## Films that contain barium: screening by density of states near the Fermi level

This entry searches 14 films that contain barium for a density of states near the Fermi level of 0.798 states/eV per atom within 0.020 states/eV per atom. Each candidate is calculated in turn with PBE in GPAW 26.7.0. For each candidate, the mean nearest-neighbour distance is known from earlier calculations:

```
candidate,crystal structure,film,mean nearest-neighbour distance (Å)
BaZn2(001),Imma,8.2 Å,2.82
BaHfCCl(11-20),R3m,3.6 Å,2.38
Ba2ScAsC(11-20),P-6m2,4.2 Å,2.66
BaCoCuAs2(100),I-4m2,4.1 Å,2.48
Ba3Al3SiGe2(10-10),R32,6.6 Å,2.80
BaSi2(110),I4_1/amd,8.3 Å,2.68
BaSn(001),Cmcm,9.5 Å,3.31
BaSi(001),Cmcm,8.3 Å,2.89
BaGaCu2(11-20),R-3m,6.5 Å,2.68
BaPtGe(001),P2_13,13.7 Å,2.69
BaPd2As2(100),I4/mmm,6.8 Å,2.69
Ba2Sc2AlSi2Ge(010),–,"8 Å, Al at the surface",2.77
BaAl2P2(11-20),P6_3/mmc,6.0 Å,2.51
BaScSiGe(010),Amm2,6.4 Å,2.74
```

Among films that contain barium, a larger mean nearest-neighbour distance has mostly gone with a higher density of states near the Fermi level in earlier results. The choice of the next candidate relies on this, within films that contain barium only.

Starting with BaGaCu2(11-20), the calculated density of states near the Fermi level is 0.764 states/eV per atom.

Below target, so a larger mean nearest-neighbour distance is needed. BaPtGe(001), at 2.69 Å, gives 0.444 states/eV per atom.

BaPtGe(001) does not follow the rule of thumb, and the mean nearest-neighbour distance evidently is not all that matters. The search goes on. The next candidate, BaSi(001), has a larger mean nearest-neighbour distance of 2.89 Å and gives 0.939 states/eV per atom.

The last two results, joined by a straight line, point to a mean nearest-neighbour distance of about 2.83 Å. Of the remaining crystals, BaZn2(001) (2.82 Å) is nearest, with 0.793 states/eV per atom.

This crystal is the one sought, and the search ends after four runs.